At which biaxial strain in the (10-10) plane does the mean nearest-neighbour distance of Al3Ga3SbAs5 (P3m1) reach 2.449 Å, within 0.003 Å? Calculations with GFN1-xTB in tblite 0.8.0 answer this. Only the settings -3, -1.5, 0, +1.5 and +3 % are available for calculation.

At +1.5 %, the calculation returns 2.459 Å. So far the result is too high, and physics points the way: stretching a crystal usually moves its atoms apart. The search therefore tries 0 % and obtains 2.447 Å. That meets the target of 2.449 Å within the tolerance, so no further runs are needed. Exactly 2.449 Å would come, by interpolation between the runs, at about +0.25 %.